Calculations with PBEsol in GPAW are used to search 11 crystals that contain germanium for an effective hole mass of 0.376 mₑ, within 0.050 mₑ. One candidate is calculated at a time. The table below lists the minimum direct gap of each candidate, as known from earlier calculations.

| candidate | minimum direct gap (eV) |
|---|---|
| Cs2Ge2Br3Cl3 (P4mm) | 0.458 |
| SiGe (Pmma) | 0.496 |
| HfPdGe (half-Heusler) | 1.488 |
| Zn2GeSnN4 (Pc) | 0.788 |
| Hf2GeSnO8 (P2/m) | 1.887 |
| Si9Ge7 (Pm) | 0.518 |
| ZrTiGe2O6 (R3m) | 2.624 |
| Cs3AgGe4 (Pmmn) | 1.203 |
| Ba3GeTe4 (Pm-3m) | 1.039 |
| HfSi2Ge4SnO16 (C2/m) | 2.127 |
| Ge6Te5S (P1) | 0.560 |

For crystals that contain germanium, earlier results indicate that the effective hole mass is mostly larger where the minimum direct gap is larger. This trend is used to select the next candidate.

A first calculation, for Si9Ge7, gives 0.157 mₑ.

To raise the result, the next crystal has a larger minimum direct gap: Zn2GeSnN4, at 0.788 eV. Its calculation gives 0.305 mₑ.

From a straight line through the previous two results, the target should lie at a minimum direct gap of about 0.918 eV. The nearest remaining crystal, Ba3GeTe4 at 1.039 eV, gives 0.365 mₑ.

This crystal meets the target of 0.376 mₑ within the tolerance and is the one sought.